The question addressed here is which biaxial strain in the (10-10) plane brings the mean nearest-neighbour distance of Zn3HgS4 (P3m1) to 2.347 Å, to within 0.002 Å, and it is answered by a series of Stillinger-Weber calculations with LAMMPS. Within the present set of calculations, the setting can take only the values -2, -1, 0, +1 and +2 %, and values in between are not accessible.

The search opens with a run at 0 %, which gives 2.357 Å.
As the current result is too high and stretching a crystal usually moves its atoms apart, the search continues on the side this indicates, with -2 %. That run gives 2.339 Å.
Drawing a straight line through the two most recent results, we estimate that the target is reached near -1.1 %. We therefore run at -1 %, the closest available setting, and obtain 2.347 Å.
Since this falls inside the tolerance, the search ends, after three runs in total.